### Matching a wanted band gap among crystals that contain boron

The question is which of 10 crystals that contain boron reaches a band gap of 5.6 eV, within 0.1 eV. We answer it by calculating one candidate after the other with PBE0 in VASP 6.6.1. We did not relax the structures with the same method: that step had already been done with PBE.

We start from the mean atomic mass of the candidates, known in advance and given in the following table.

\begin{tabular}{lr}
\hline
candidate & mean atomic mass (u) \\
\hline
Al5BN6 (R32) & 19.1 \\
Mg3B2S6 (Pnnm) & 26.1 \\
B2SbAs (P3m1) & 54.6 \\
Al2GaBN4 (Pm) & 23.8 \\
Al2InBN4 (Pmm2) & 29.5 \\
ScGaBN3 (P3m1) & 27.9 \\
ScGa2BP4 (Pm) & 39.9 \\
AlIn2BN4 (Cm) & 40.4 \\
AlBSbAs (P3m1) & 58.6 \\
Al5BN6 (R3) & 19.1 \\
\hline
\end{tabular}

A useful guide comes from earlier results for crystals that contain boron. Those with a higher mean atomic mass mostly have a smaller band gap, so we pick candidates with this in mind. The search opens with ScGaBN3. Its band gap is 4.1 eV. The value lies below the target. Moving to a lower mean atomic mass, we calculate Al5BN6 (R32), whose mean atomic mass is 19.1 u, and get 5.6 eV. The search is finished, since this crystal comes close enough to 5.6 eV. It took two runs.